## Setting the minimum direct gap of Te (P3_121) by variation of pressure

The question addressed was at what pressure the minimum direct gap of Te (P3_121) would be 0.593 eV, with a tolerance of 0.030 eV. It was answered by a series of HSE06 calculations in VASP. Only the settings 0, 0.5, 1, 1.5 and 2 GPa were accessible to the calculations.

Starting at 0 GPa, the calculation gave a value of 1.034 eV.

Because the opening run sat at an extreme of the range and its result exceeded the target, the search continued from the one side left open. Setting 0.5 GPa was tried next and yielded 0.834 eV.

Drawing a straight line through the two most recent results gave an estimate of about 1.10 GPa. At 1 GPa, the nearest setting available, the value was 0.696 eV.

The last two results, joined by a straight line, pointed to roughly 1.37 GPa. Since 1.5 GPa was the nearest available setting, the run was made there, giving 0.600 eV.

This value satisfied the tolerance set for the target, and the search finished after four runs in total.